## The formation energy of crystals of four elements and the search for a target value

This part of the report searches 9 crystals of four elements for one with a formation energy of −0.579 eV/atom, within 0.100 eV/atom, and the formation energy of each candidate is calculated in turn with PBEsol in Quantum ESPRESSO 7.5.

The mean nearest-neighbour distance of each candidate is already known from earlier calculations and is listed in the table below.

```json
[
  {"candidate": "Hf2Mo2CN (Cmmm)", "mean nearest-neighbour distance (Å)": 2.13},
  {"candidate": "Y2TaNbO8 (C2)", "mean nearest-neighbour distance (Å)": 1.95},
  {"candidate": "LaZrNO2 (I2_12_12_1)", "mean nearest-neighbour distance (Å)": 2.18},
  {"candidate": "Sr2HfTiO6 (I4/m)", "mean nearest-neighbour distance (Å)": 2.10},
  {"candidate": "CdSiAsP (I2_12_12_1)", "mean nearest-neighbour distance (Å)": 2.36},
  {"candidate": "ScAl2Ga3As6 (P3m1)", "mean nearest-neighbour distance (Å)": 2.47},
  {"candidate": "TaNb3As2N2 (Cm)", "mean nearest-neighbour distance (Å)": 2.33},
  {"candidate": "Be3CdTe2S2 (Cmm2)", "mean nearest-neighbour distance (Å)": 2.28},
  {"candidate": "Al4NiPt2Ru (Cmmm)", "mean nearest-neighbour distance (Å)": 2.55}
]
```

Earlier results for crystals of four elements show that those with a larger mean nearest-neighbour distance mostly also have a higher formation energy, and this trend was used to guide the choice of candidates.

The first calculation was done for ScAl2Ga3As6, and the result is −0.408 eV/atom.

Because the last result is too high, CdSiAsP was taken next, as its mean nearest-neighbour distance of 2.36 Å is smaller, and the calculation gives −0.143 eV/atom.

This does not fit the rule of thumb, since the result for CdSiAsP is further from the target, which means that more than the mean nearest-neighbour distance is involved, and the search continues. Since the result is too high, I chose a crystal with a smaller mean nearest-neighbour distance next, namely Be3CdTe2S2 (2.28 Å), and it gives −0.521 eV/atom.

This meets the target of −0.579 eV/atom within the tolerance, so the search ends with this crystal after three runs.